In this example we had 9 crystals of 5 elements and wanted to find one with a longitudinal speed of sound of 3.1 km/s, within 0.1 km/s. We calculated the longitudinal speed of sound with PET-OMat-S in UPET, one candidate at a time. For each candidate, the volume per atom was available from earlier calculations, and we gathered these values into the table below.

```
candidate             volume per atom (Å³)
Ag2HgSiTeSe3 (Cm)                   28.079
Al3Ga2In3P3N5 (Cm)                  16.147
CeYZn2Cu2P4 (Pc)                    18.221
Zn6Cd2TeSeS6 (Pm)                   23.214
TaNbCrMoC2 (P3m1)                   12.680
BeCu2GeTe2Se2 (C2)                  23.434
ZrHf2TiVN5 (Imm2)                   10.908
MnCuAgSiTe4 (I-4)                   29.252
Al5Ga2InAs2N6 (Imm2)                14.143
```

We used a trend seen in earlier results for crystals of 5 elements: those with a larger volume per atom mostly had a lower longitudinal speed of sound. This guided which candidate we picked.

The first candidate was CeYZn2Cu2P4, and its longitudinal speed of sound came out as 5.0 km/s.

Too high. We moved to a crystal with a larger volume per atom and chose Ag2HgSiTeSe3, at 28.079 Å³. Its result was 3.2 km/s.

This was the crystal we had been looking for, so the search stopped here.